## Finding a crystal with a required density among crystals that contain selenium

This section shows how to search a set of 13 crystals that contain selenium for a density of 5.614 g/cm³, within 0.200 g/cm³. The density of each candidate is calculated in turn with PET-OMAD-S in UPET. To guide the search we use the mean atomic mass, which is known for each candidate and shown in the following table.

| candidate | structure | mean atomic mass (u) |
|---|---|---|
| Mg2TeSe | I-42d | 63.8 |
| Sr4Se3O | Pm-3m | 75.4 |
| Cu2ZnSnSe4 | I-42m | 78.4 |
| Cu2Se | antifluorite | 68.7 |
| ZnH4SeN2 | P2_1 | 22.0 |
| Cd2Hg6SeS7 | Cm | 108.2 |
| Sc2GeTe2Se2 | Pmm2 | 82.2 |
| Na2ZnSnSe3S | Cm | 62.4 |
| Pb3TeSeS | P3m1 | 143.4 |
| YSe | rock salt | 83.9 |
| Sn3SeS2 | Immm | 83.2 |
| BaPb3Se2S2 | R-3m | 122.6 |
| Na2MgSnSe3S | Cm | 57.2 |

To choose among the candidates, we can draw on earlier results for crystals that contain selenium. In these, crystals with a higher mean atomic mass mostly have a higher density.

The first candidate is Sc2GeTe2Se2, with a calculated density of 5.353 g/cm³. We are below the target, so we look for a higher mean atomic mass. The choice falls on YSe, with 83.9 u, which gives 6.054 g/cm³. This is too high, so we next choose a crystal with a lower mean atomic mass: Sn3SeS2, whose mean atomic mass is 83.2 u. It gives 5.639 g/cm³. This crystal therefore meets the target of 5.614 g/cm³, and the search is complete. It took three runs.